# A screen of crystals that contain iron by transverse speed of sound

The question here is which of 12 crystals that contain iron reaches a transverse speed of sound of 3.58 km/s, give or take 0.05 km/s. We calculated the transverse speed of sound one candidate at a time, using MACE-MPA-0 in MACE. The known mean atomic mass values of the candidates are these:

| candidate | structure | mean atomic mass (u) |
|---|---|---|
| MnAlFeNi | F-43m | 49.1 |
| La2FeBiO6 | P-6m2 | 63.9 |
| Fe4Ni4Ir | I4/mmm | 72.3 |
| Fe2CoNi | I4/mmm | 57.3 |
| Fe3Co2Pt | P-3m1 | 80.1 |
| Fe3C2 | Pnma | 38.3 |
| FeCoB | Ima2 | 41.9 |
| MnFePt | Fmm2 | 102.0 |
| MnFe2Ni | P3m1 | 56.3 |
| Fe2SiGe | P2_1 | 53.1 |
| Fe2CoPt | P4mm | 91.4 |
| NaFeSn2O6 | C2/c | 41.2 |

For crystals that contain iron, a higher mean atomic mass usually goes along with a lower transverse speed of sound, based on earlier results. This helped us choose the next candidate.

We started with Fe2SiGe, which gives 3.71 km/s. This is higher than we want, so we went to Fe2CoNi, whose mean atomic mass of 57.3 u is higher. We get 2.57 km/s. A linear estimate based on the last two results gives a mean atomic mass of about 53.6 u. Of the remaining crystals, MnFe2Ni is closest at 56.3 u, and its result is 2.94 km/s. In the end the search came up empty. To hit 3.58 km/s, we would need a crystal whose mean atomic mass is between 53.1 u and 56.3 u, going by the trend in our results and the rule we followed. There is no untried candidate in that range, so we stopped after three runs. The closest value we saw was 3.71 km/s, for Fe2SiGe.